# A target density among crystals with the rock-salt structure

Among 10 crystals with the rock-salt structure, the task is to find a crystal whose density is 6.475 g/cm³ to within 0.200 g/cm³. The density is calculated with PBEsol, in SIESTA, candidate by candidate. Listed below is the mean atomic mass of each candidate, known beforehand.

\begin{tabular}{lr}
\hline
candidate & mean atomic mass (u) \\
\hline
LiBr & 43.4 \\
YSb & 105.3 \\
MgTe & 76.0 \\
GaSe & 74.3 \\
SnN & 66.4 \\
LuS & 103.5 \\
PbSe & 143.1 \\
HgO & 108.3 \\
CrP & 41.5 \\
KCl & 37.3 \\
\hline
\end{tabular}

The choice is guided by earlier results for crystals with the rock-salt structure: where the mean atomic mass is higher, the density is mostly higher too.

Candidate one is HgO: 12.731 g/cm³. That is too high. The next candidate has a lower mean atomic mass: KCl (37.3 u), which gives 2.022 g/cm³. A linear estimate from the last two results places the target near a mean atomic mass of 66.8 u. The closest remaining candidate is SnN, at 66.4 u, which gives 7.623 g/cm³. Too high, so the search moves to a lower mean atomic mass and takes LiBr, with 43.4 u. The result is 3.592 g/cm³. Search closed without a match. On the results so far and the rule guiding the search, the wanted crystal should have a mean atomic mass between 43.4 u and 66.4 u, but none of the untried candidates falls within that range. The nearest result was that of SnN, at 7.623 g/cm³.